# Finding the biaxial strain in the (100) plane at which TiTaSi4 (Amm2) reaches a chosen in-plane stress

The aim here is to find the biaxial strain in the (100) plane at which the in-plane stress of TiTaSi4 (Amm2) reaches -2.393 GPa, within 0.400 GPa. This is done with calculations using PBEsol in VASP. It should be kept in mind that runs are possible only at -1.6, -0.8, +0.8 and +1.6 %.

At +0.8 %, the first calculation gives 2.100 GPa. Because more stretching needs more tensile stress, and the value at this point is too high, it makes sense to move to -1.6 %. This run gave -4.448 GPa.

A linear estimate from the last two runs gives about -0.85 %. The next run is therefore made at -0.8 %, the nearest available setting, and gives -2.223 GPa. The result is within the tolerance, so the search is complete after three runs.